Which share of In replaced by Ga yields a lattice parameter a of 3.77 Å (within 0.01 Å) for In4TeSeS2 (P3m1)? We answer with PBE+D3(BJ) calculations in the unnamed code. The set of possible settings consists of 0, 37.5, 62.5, 75 and 100 % and nothing in between.

The first run, at 0 %, gives 4.04 Å.
The run at the extreme setting returns a value above the target. This leaves settings on one side only, and the next candidate there is 37.5 %. It yields 3.93 Å.
The last two runs, joined by a straight line, reach the target near 92 %. The run at 100 %, the nearest setting, returns 3.77 Å.
That is close enough to the target 3.77 Å, and the search ends. It takes three runs in total.